At which pressure does the lattice parameter c of OsTcO6 (P4/mmm) come to 3.7188 Å, within 0.0040 Å? We answer this with PET-MAD-S 1.6 calculations in UPET. Calculations are available only at 0, 4, 8 and 16 GPa.

We begin at 0 GPa, which gives 3.7296 Å.

It is known that pressure usually shortens the lattice parameters. As the result was too high, the search moved to 4 GPa and obtained 3.7096 Å. Neither 0 GPa nor 4 GPa reaches 3.7188 Å within the tolerance, although the two neighbouring settings bracket it. A linear fit through both results gives about 2.2 GPa. The best available setting is 4 GPa, with 3.7096 Å.